Picking a crystal from crystals that contain aluminium by its minimum direct gap

Goal: find which of 13 crystals that contain aluminium comes to a minimum direct gap of 7.3 eV, within 0.1 eV. I ran r2SCAN in GPAW, one candidate after another. Structure relaxation was done earlier with PBEsol, and I kept those structures here.

I had the mean atomic mass for every candidate beforehand. Here it is:

```
candidate           mean atomic mass (u)
Al4AsP3 (Cm)                       34.47
AlBP2 (P3m1)                       24.93
Al3InAs3N (Cm)                     54.32
AlInO3 (C2/m)                      37.96
Al3SbAs2 (P3m1)                    58.76
Al2Ga2Sb3P (P-4m2)                 73.71
La2ScAlO6 (P4/mmm)                 44.58
Al2GaSb2As (I-4m2)                 73.69
Al4GaP5 (Imm2)                     33.25
AlGa2As2P (I-4m2)                  57.87
ScAlP2 (P3m1)                      33.47
AlNO4 (I-4)                        17.50
AlInO3 (R-3c)                      37.96
```

I chose the next candidate using a trend from earlier results for crystals that contain aluminium: where the mean atomic mass is higher, the minimum direct gap is mostly smaller.

For AlInO3 (C2/m), the first one I calculated, the minimum direct gap is 3.4 eV.

To bring the value up I chose AlNO4, with a lower mean atomic mass (17.50 u). It gives 7.3 eV.

This is the crystal I was looking for, so the search ends here.